## TaNbP2 (Cm): finding the share of P replaced by As that gives a target lattice parameter a

At which share of P replaced by As does the lattice parameter a of TaNbP2 (Cm) come to 12.2733 Å, within 0.0100 Å? This is determined here by calculations with PET-OMat-S, carried out in UPET. Runs can be performed at 0, 16.7, 50, 83.3 and 100 %, and at no settings in between.

Starting from 0 %, the first result is 11.9373 Å.

The opening run sat at one end of the available settings, and the value it produced was too low. The remaining candidates all lie on one side, so 50 % comes next. Its result is 12.1334 Å.

A linear estimate from the last two results places the target near 86 %, so the next run is at 83.3 %, the closest available setting. It yields 12.2388 Å.

A straight line through the last two runs reaches the target at about 94 %. The nearest available setting is 100 %, which gives 12.2735 Å.

This meets the target of 12.2733 Å within the tolerance, so the search stops after four runs.